The question is which of 10 crystals that contain cadmium has a bulk modulus of 107 GPa, within 4 GPa. The bulk modulus was calculated for one candidate at a time, with MACE-MPA-0 in MACE 0.3.16.

Listed here is the volume per atom of each candidate, as obtained in earlier calculations.

| candidate | structure | volume per atom (Å³) |
|---|---|---|
| MgZnCd2O4 | Cmc2_1 | 14.49 |
| CsYCdN2 | P-4m2 | 25.36 |
| Zn4Cd2Te2SeS3 | Cm | 25.80 |
| Mn4CdO8 | C2/m | 13.24 |
| Cd2Co3Ni3C2 | P4mm | 11.38 |
| MgCdSe2O8 | C2/m | 14.02 |
| MnCdCoSi | P4mm | 13.71 |
| MgScGa3CdO8 | R3m | 11.75 |
| CdPbTeSe | R3m | 29.39 |
| MgZnCdO3 | Imm2 | 13.71 |

Among crystals that contain cadmium, a larger volume per atom has generally gone together with a lower bulk modulus in earlier results. The selection here is guided accordingly.

1. For the first candidate, Zn4Cd2Te2SeS3, the bulk modulus comes out as 46 GPa.
2. Since the result is below the target, I chose a crystal with a smaller volume per atom, namely MgZnCd2O4 (14.49 Å³), which gave 102 GPa.
3. Too low, so MnCdCoSi was next, as its volume per atom of 13.71 Å³ is smaller. The result was 111 GPa.

This is the crystal in question, and the search ends after three runs.